## Search for the biaxial strain in the (0001) plane that yields a target mean nearest-neighbour distance in MoSiC2 (P6_3mc)

The biaxial strain in the (0001) plane required for the mean nearest-neighbour distance of MoSiC2 (P6_3mc) to reach 1.9180 Å, within a tolerance of 0.0010 Å, is located by a series of MACE-MPA-0 runs in MACE 0.3.16. Runs could be performed at -2, -1, 0, +1 and +2 % only.

A value of 1.9247 Å results from the initial calculation at 0 %. -2 % was tried next, because the value so far was too high and stretching a crystal usually moves its atoms apart. It gave 1.9102 Å.

Linear estimation based on the last two runs gives a setting of about -0.9 %. The run at -1 %, the closest available, results in 1.9174 Å. The result falls within the tolerance, and the search was terminated at this point.